Matching a required mean nearest-neighbour distance within crystals of four elements

Sought: one of 12 crystals of four elements with a mean nearest-neighbour distance of 2.64 Å, within 0.03 Å. Candidates are calculated one at a time with PBE+D3 in CP2K 2026.2. Known mean atomic mass of the candidates:

```
candidate,structure,mean atomic mass (u)
Ca4SnPbO8,P2/m,44
Al2In4Sb3As3,P3m1,92
Li2SiPbO4,Pmmm,39
AlGa3AsP3,Cm,50
MgCdC2O6,R-3,26
AlBPN,P3m1,21
Al2SbAs2P,Cm,59
Ba2CuHgO4,P4/mmm,75
AlGaIn2O6,Cm,42
Zn3Cd5SeS7,R3m,66
NaAlHg2As2,Ibam,100
GaIn2SeS3,P3m1,68
```

Among crystals of four elements, those with a higher mean atomic mass have mostly had a larger mean nearest-neighbour distance in earlier results, and the search uses this.

The first candidate is AlGaIn2O6, with a mean nearest-neighbour distance of 1.94 Å. The value falls short of the target, so the next candidate has a higher mean atomic mass. Al2In4Sb3As3, at 92 u, gives 2.65 Å. That is close enough to the target, and this crystal is the one looked for.